Using PBE+D3(BJ) in the unnamed code, candidates from 8 crystals of space group Cm that contain selenium are calculated one after another to find a density of 4.67 g/cm³, within 0.09 g/cm³.

For every candidate, the known mean atomic mass is given in the following table.

```
candidate	mean atomic mass (u)
HfTaSe3S	104.74
Nb2SeS3Br4	68.06
BiAs3Te5Se	115.07
In8Se7S	93.96
Al2GaInTeSe3	75.38
Al8Se7S	50.04
Ga8Se7S	71.42
NbWSeS3	75.32
```

Among crystals of space group Cm that contain selenium, a higher mean atomic mass has mostly gone with a higher density in earlier results. The choice of candidates follows this trend.

The search opens with BiAs3Te5Se, which gives 6.83 g/cm³. Too high. Next comes Al2GaInTeSe3, whose mean atomic mass is lower, at 75.38 u, and its result is 4.62 g/cm³. Its value matches the target of 4.67 g/cm³ within the tolerance, so the search ends here.